### Selection of a crystal with a chosen effective electron mass from crystals that contain bismuth

Among 13 crystals that contain bismuth, one is sought whose effective electron mass equals 0.14 mₑ to within 0.02 mₑ. Candidates are calculated one by one with r2SCAN+rVV10 in VASP. Prior to the calculations, each structure was relaxed using PBE+D3(BJ). Earlier calculations provide the following minimum direct gap for the candidates.

```
candidate	minimum direct gap (eV)
Bi4TeSe4O (Cm)	0.395
BiSb3Te2Se4 (Pm)	0.442
LaBiO3 (Pmm2)	2.001
BiSbS2I2 (Pmn2_1)	1.915
BiSbI6 (R3)	2.390
Bi2TeSe2 (R-3m)	0.778
Bi2I3Br3 (Cm)	2.595
BiSbSe3 (C2/m)	0.358
InBi2SbSe6 (R3m)	0.456
BiSb3S6 (R3m)	0.424
BiSCl (Pnma)	2.158
BiSbSe2I2 (Pmc2_1)	1.705
InBi2SbS6 (R3m)	0.837
```

In earlier results for crystals that contain bismuth, the minimum direct gap and the effective electron mass mostly rise together: a larger minimum direct gap comes with a larger effective electron mass. The search uses this.

For the first candidate, LaBiO3, the calculated effective electron mass is 0.38 mₑ. The result exceeds the target. The next candidate should have a smaller minimum direct gap, and InBi2SbS6, at 0.837 eV, is chosen. It yields 0.24 mₑ. This is too high, so a crystal with a smaller minimum direct gap is next: BiSbSe3, with 0.358 eV. It gives 0.13 mₑ. The target was 0.14 mₑ. This crystal meets it within the tolerance, so the search stops here.